Finding the share of Cl replaced by Br that gives In4N3Cl3 (Cm) a set lattice parameter a

At which share of Cl replaced by Br does In4N3Cl3 (Cm) reach a lattice parameter a of 14.4740 Å, within 0.0010 Å? PBEsol calculations in VASP answer this. The calculations can be run at 0, 33.3, 66.7 and 100 % and at no other setting.

First, at 0 %, the result is 14.3923 Å.
With the extreme setting the value is too low, which leaves settings on one side only. 33.3 % comes next and gives 14.4736 Å.
This lies within the tolerance. Done after two runs.